Co4Si3Ge (P2_1): setting the mean nearest-neighbour distance by shear strain between [100] and [010]

Using SevenNet 0.13.0 with SevenNet-l3i5, we look for the shear strain between [100] and [010] at which the mean nearest-neighbour distance of Co4Si3Ge (P2_1) comes to 2.324 Å, to within 0.001 Å. Runs are possible only at 0, +2.25, +4.5 and +6.75 %.

The search begins at +6.75 %, with a result of 2.311 Å. Too low: that was the outcome of the first run, made at the end of the available range. With the search now confined to one side, +4.5 % is tried next and gives 2.318 Å. Drawing a straight line through the last two points puts the target near +2.6 %, so +2.25 % comes next and gives 2.321 Å. By a linear estimate, the target lies at about 0.0 %. Running at the nearest setting, 0 %, yields 2.324 Å. This falls within the tolerance, so the search for 2.324 Å ends with four runs.

Run log, in chronological order:

```
strain (%)  mean nearest-neighbour distance (Å)
6.75                                      2.311
4.5                                       2.318
2.25                                      2.321
0                                         2.324
```